For NiSb (NiAs type) I look for the strain along [0001] under uniaxial stress at which the density comes to 8.668 g/cm³, within 0.008 g/cm³, using r2SCAN calculations in VASP. For this question I work with the settings -2, -1, 0, +1 and +2 % only, because those are the ones at which a run can be done.

To start, I take 0 % and get 8.752 g/cm³.

The value so far is too high. Since stretching a crystal usually lowers its density, I move to +2 %, which gives 8.671 g/cm³. That is within the tolerance, so I stop here.